We want the strain along [11-20] under uniaxial stress at which Sc3Se3N (P-62m) has a mean nearest-neighbour distance of 2.310 Å. A deviation of up to 0.001 Å is acceptable. The calculations use PBEsol in Quantum ESPRESSO. Runs are available only at -1.5, 0, +1.5 and +3 %.

We begin at +1.5 %. The result is 2.315 Å. So far the value is too high. We know that stretching a crystal usually moves its atoms apart. The search therefore moves to −1.5 %. The result is 2.304 Å. A linear estimate from the last two runs points to about +0.1 %. The closest setting we can use is 0 %. The result there is 2.310 Å. The result is close enough to 2.310 Å. The search is complete after three runs.